**Identifying a crystal with a given formation energy among crystals of space group Cmmm**

Sequential PBEsol calculations in Quantum ESPRESSO are used to identify, among 10 crystals of space group Cmmm, a crystal with a formation energy of -0.619 eV/atom within 0.080 eV/atom.

Earlier calculations give the mean nearest-neighbour distance of each candidate:

```
candidate   mean nearest-neighbour distance (Å)
Sc5InN6                                   2.218
NbV3O8                                    1.932
YSc2InN4                                  2.296
Sn3PbO8                                   2.077
Ta3WO8                                    2.000
ZrNb3                                     2.795
Al4NiCuIr2                                2.527
Ba2Pd5Pt5                                 2.766
TlBiI4                                    3.109
NbVO4                                     1.965
```

Previous results for crystals of space group Cmmm establish a tendency for the formation energy to be higher where the mean nearest-neighbour distance is larger. The search makes use of this. Starting with NbV3O8, the formation energy is -2.533 eV/atom. The result is too low. Next is a crystal with a larger mean nearest-neighbour distance: Ba2Pd5Pt5, with 2.766 Å. It gives -0.424 eV/atom. Since the result is too high, the next candidate has a smaller mean nearest-neighbour distance. Al4NiCuIr2, with 2.527 Å, gives -0.679 eV/atom. As this result lies within tolerance of the target value, this crystal is the one sought.